## Setting the volume per atom of BaSrZr2O6 (Imm2) through the strain along [001] under uniaxial stress

For BaSrZr2O6 (Imm2), find the strain along [001] under uniaxial stress that gives a volume per atom of 14.69 Å³, within 0.01 Å³. Method rigid-ion Morse, program LAMMPS 22 Jul 2025. Choice of setting is restricted to -1.2, 0, +1.2 and +2.4 %.

The first setting, 0 %, gives 14.53 Å³. The result so far is too low, and stretching a crystal usually gives it more volume. +1.2 % is therefore next and gives 14.60 Å³. A straight line through the last two runs reaches the target near +2.7 %. The nearest available setting is +2.4 %, which gives 14.69 Å³. This lies within tolerance. No further runs are needed.